11 films that contain niobium are candidates. Target work function: 4.28 eV, within 0.06 eV. Each is calculated in turn with PBEsol in the unnamed plane-wave code. The mean nearest-neighbour distance of each candidate is known from earlier calculations.

| candidate | crystal structure | film | mean nearest-neighbour distance (Å) |
|---|---|---|---|
| NbCo6Ge6(10-11) | P6/mmm | 11.2 Å | 2.3817 |
| Hf2TiNbC4(010) | C2/m | 4.8 Å | 2.1669 |
| HfTaNbC3(010) | Imm2 | 4.5 Å | 2.1585 |
| Nb2V2CN3(100) | Imm2 | 5.7 Å | 1.9988 |
| NbW8(100) | I4/mmm | 9.5 Å | 2.6420 |
| NbW2SiGe5(010) | Cm | 4.7 Å | 2.6007 |
| TaNbAl6(010) | C2/m | 3.8 Å | 2.6477 |
| Zr3Nb2C5(110) | – | 8 Å, Nb at the surface | 2.2146 |
| NbPt8(001) | I4/mmm | 5.9 Å | 2.6997 |
| Ta2Nb6Ru(101) | – | 9 Å, Ta at the surface | 2.6476 |
| TaNbN2(110) | Cmc2_1 | 4.1 Å | 2.0708 |

In earlier results for films that contain niobium, the work function is mostly larger when the mean nearest-neighbour distance is larger. This is used to pick candidates.

Start with TaNbN2(110). Its work function is 3.07 eV.

The value lies below the target, and a candidate with a larger mean nearest-neighbour distance is taken: NbW2SiGe5(010) (2.6007 Å), which gives 4.51 eV.

The result is too high, so NbCo6Ge6(10-11) follows, its mean nearest-neighbour distance smaller at 2.3817 Å. Result 4.89 eV.

The result for NbCo6Ge6(10-11) goes the wrong way. Mean nearest-neighbour distance does not decide everything. Search goes on. To bring the result down, HfTaNbC3(010) was tried, having a smaller mean nearest-neighbour distance of 2.1585 Å. It gives 3.29 eV.

By a straight line through the last two points, the target lies near 2.2966 Å in mean nearest-neighbour distance. Zr3Nb2C5(110) (2.2146 Å) is nearest and gives 4.29 eV.

That meets the target. The search ends with this crystal after five runs.